### Finding the pressure that gives Zn3P2 (Ia-3) the wanted lattice parameter a

This page tracks a search: what pressure brings the lattice parameter a of Zn3P2 (Ia-3) to 10.7127 Å, to within 0.0200 Å? The calculations use PBEsol in VASP. We pick the answer from 0, 5, 10, 15 and 20 GPa, because those are the only settings we can run.

At 0 GPa, the first calculation yields 11.2744 Å.

So far the result is too high. We know that pressure usually shortens the lattice parameters, so the next run uses 5 GPa and gives 11.0685 Å.

A straight line through the last two points meets the target at roughly 13.6 GPa. At 15 GPa, the nearest setting, we get 10.7659 Å.

Since the last step helps but is too small, we go on to 20 GPa and obtain 10.6448 Å.

The search ends without a match. The neighbouring settings 15 GPa and 20 GPa bracket 10.7127 Å, yet both results miss the tolerance. 15 GPa comes closest at 10.7659 Å, and linear interpolation between the two puts the target at about 17.2 GPa.